Which of the crystals that contain aluminium comes closest to a target formation energy

The question is which of 12 crystals that contain aluminium has a formation energy of -0.98 eV/atom, within 0.08 eV/atom. The formation energy is calculated with MACE-MPA-0 in MACE 0.3.16, one candidate at a time.

Here is the volume per atom for each candidate, taken from earlier calculations:

```
candidate	volume per atom (Å³)
Al3In (Cu3Au type)	18.839
Hf3Al5 (Pmmm)	17.886
Al5InAg6O12 (P-31m)	12.082
Zr3Al3Cu2Pd (P-62m)	17.223
TaNb3Al4O16 (Immm)	10.679
Al2Ni2CuAg (Amm2)	15.659
TiNb3Al12 (Im-3m)	15.785
Al2InN3 (Cm)	12.186
Al2Fe (P4/mmm)	15.171
GaAl3As4 (R3m)	23.448
Al7GaCu4 (R3m)	16.186
AlIn3As2N2 (P3m1)	19.973
```

To pick the next candidate, it helps that earlier results for crystals that contain aluminium show the formation energy mostly rising with the volume per atom: a larger volume per atom tends to mean a higher formation energy.

First up is GaAl3As4, which gives -0.45 eV/atom. With the last result too high, AlIn3As2N2 follows (volume per atom 19.973 Å³, which is smaller), and it gives -0.02 eV/atom. That moved away from the target for AlIn3As2N2, so the rule based on volume per atom clearly has limits. With the last result too high, Al7GaCu4 follows (volume per atom 16.186 Å³, which is smaller), and it gives -0.17 eV/atom. To bring the value down, Al5InAg6O12 is next, as its volume per atom is smaller (12.082 Å³). The result is -1.92 eV/atom. Drawing a straight line through the last two points, the target sits near a volume per atom of 14.286 Å³. The closest remaining candidate is Al2Fe at 15.171 Å³, which gives -0.31 eV/atom. Too high. Moving to a smaller volume per atom, the next candidate is Al2InN3 at 12.186 Å³, giving -0.93 eV/atom. With that, the search is over, since this crystal meets the target within tolerance.